Searching crystals that contain tin for a chosen band gap

The aim is to find, among 9 crystals that contain tin, one with a band gap of 0.72 eV, within 0.10 eV. Candidates are calculated one after another with mBJ in VASP 6.6.1. Relaxation of the structures was done earlier, using r2SCAN.

The mean atomic mass of every candidate is known beforehand:

| candidate | structure | mean atomic mass (u) |
|---|---|---|
| WSnO5 | C2 | 55 |
| Sn2TeS3 | C2 | 77 |
| ZnSnAs2 | I-42d | 83 |
| Ba3Ti2SnO9 | Cmmm | 51 |
| SrSnO3 | cubic perovskite | 51 |
| GeSn2Te3 | P-3m1 | 115 |
| BaSn2PbO6 | Amm2 | 68 |
| Si2SnO6 | C222 | 30 |
| Mg2GeSnAs2P2 | C2 | 56 |

Among crystals that contain tin, a higher mean atomic mass mostly goes with a smaller band gap, according to earlier results. The search uses this as a guide.

1. The first calculation, for WSnO5, gives 3.37 eV.
2. The value lies above the target, so the next candidate needs a higher mean atomic mass. ZnSnAs2, with 83 u, gives 0.74 eV.

This is the crystal the search was aiming for.